We search for the biaxial strain in the (001) plane that brings the density of SrGa2As2 (P2_1/c) to 5.502 g/cm³ within 0.009 g/cm³, using PBEsol in VASP 6.6.1. The setup permits calculations at -3, -2, -1 and 0 % and at no other settings.

The first run, at -1 %, gives 5.368 g/cm³. The current result is too low, and stretching a crystal usually lowers its density. The search therefore tries -2 % next and obtains 5.432 g/cm³. The linear estimate from the last two runs puts the target near -3.1 %. We run the closest setting, -3 %, and get 5.497 g/cm³. This is close enough to 5.502 g/cm³ to meet the tolerance, so no further runs follow.